Calculations with PBEsol, run in VASP 6.6.1, are used here to find the strain along [010] under uniaxial stress that brings the volume per atom of Li8SiGeO8 (Amm2) to 9.226 Å³ within 0.007 Å³. Here the choice is restricted: a run can be set up at -1.6, -0.8, 0, +0.8 and +1.6 %, but nowhere else.

At 0 %, the starting point, the result is 9.282 Å³. It is well established that stretching a crystal usually gives it more volume. Given that the current value is too high, −1.6 % is the natural next choice, and it yields 9.206 Å³. The runs at −1.6 % and 0 % enclose the target, so the search moves to −0.8 %, between them, where the value is 9.243 Å³. Here the search comes up empty. Results for the neighbouring settings −1.6 % and −0.8 % enclose the target of 9.226 Å³, but both miss the tolerance. Closest is −0.8 %, at 9.243 Å³, and a straight line between the two results meets the target near −1.17 %.